This page tracks a search: what share of Cu replaced by Ag brings the transverse speed of sound of GaCu6Sn (P-6m2) to 1.8 km/s, to within 0.1 km/s? The calculations use PET-OMat-S in UPET. Only 0, 33.3, 83.3 and 100 % are available as settings for the runs.

Starting at 100 %, we obtain 1.0 km/s. Our first run sits at an extreme setting, and its value comes out too low. Only settings on one side remain, so we try 83.3 % next, which gives 1.2 km/s.

The linear estimate from the last two runs points to about 33 %, so we run the nearest setting, 33.3 %, and get 1.8 km/s. The result falls within the tolerance, and we stop after three runs.